Problem: which of 10 films that contain gallium has a minimum direct gap of 4.7 eV, within 0.1 eV? I calculate the minimum direct gap with HSE06 in the unnamed code, one candidate at a time.

Earlier calculations give the mean nearest-neighbour distance of each candidate, as listed below.

```
candidate          crystal structure    film  mean nearest-neighbour distance (Å)
Ga2GeTe(110)                   I-42d   8.4 Å                                 2.51
SrAlGaSe4(101)                P4/nbm  12.0 Å                                 2.47
Zn2GaNO2(100)                 Cmc2_1  14.4 Å                                 1.91
Ga2In2Te5S(010)                   Cm   4.2 Å                                 2.56
TaGaO4(001)                     P2/c  12.4 Å                                 1.90
Al2Ga3SbP4(11-20)                R3m   3.9 Å                                 2.32
ZnGaAgSe3(010)                    Cm   8.0 Å                                 2.42
GaCdSbSe(11-20)                  R3m  15.1 Å                                 2.55
GaAlAs2(110)                   I-42d  18.0 Å                                 2.45
Ga2O3(010)                      Pbcn  10.0 Å                                 1.90
```

Among films that contain gallium, a larger mean nearest-neighbour distance has mostly gone with a smaller minimum direct gap in earlier results, and this guides my choice.

I begin with Al2Ga3SbP4(11-20) and get a minimum direct gap of 2.6 eV. Since that falls short, I pick TaGaO4(001), with the smaller mean nearest-neighbour distance of 1.90 Å. Its result is 4.7 eV. This is the crystal I was looking for, found after two runs.